Search over biaxial strain in its plane for a given effective electron mass of WMoSe4 (single layer)

This search determines the biaxial strain in its plane that gives WMoSe4 (single layer) an effective electron mass of 0.52 mₑ within 0.01 mₑ. Each run is a GFN1-xTB calculation in tblite. Only the following settings can be computed: -2, 0, +1 and +2 %.

The first run, at 0 %, gives 0.58 mₑ. Since the result is too high and the direction of change is unknown from one point, a run at +1 % is added. It yields 0.54 mₑ. The last step went the right way but not far enough, so the next run is at +2 %. It gives 0.52 mₑ. The result lies close enough to the target of 0.52 mₑ, so no further run is needed.

Runs described in this section are collected below in the order they were carried out.

| strain (%) | electron mass (mₑ) |
|---|---|
| 0 | 0.58 |
| 1 | 0.54 |
| 2 | 0.52 |